### Reaching a target volume per atom in GaInAg2Te4 (Ama2) through the biaxial strain in the (001) plane

Runs with PET-OMAD-S in UPET were used to locate the biaxial strain in the (001) plane at which the volume per atom of GaInAg2Te4 (Ama2) equals 31.936 Å³ to within 0.040 Å³. Runs are restricted to the following settings: -2, -1, 0, +1 and +2 %.

A first calculation at +1 % returns 32.050 Å³. So far the value is too high. The next setting follows from the fact that stretching a crystal usually gives it more volume, which points to -1 %. Its result is 31.676 Å³. Linearly, the last two runs point to about +0.4 %. The nearest setting is 0 %, and the calculation there gives 31.874 Å³. The search ends without a match. The results for 0 % and +1 %, which are adjacent settings, bracket 31.936 Å³, yet both miss the tolerance. Best is 0 % with 31.874 Å³, and interpolating linearly gives about +0.4 %.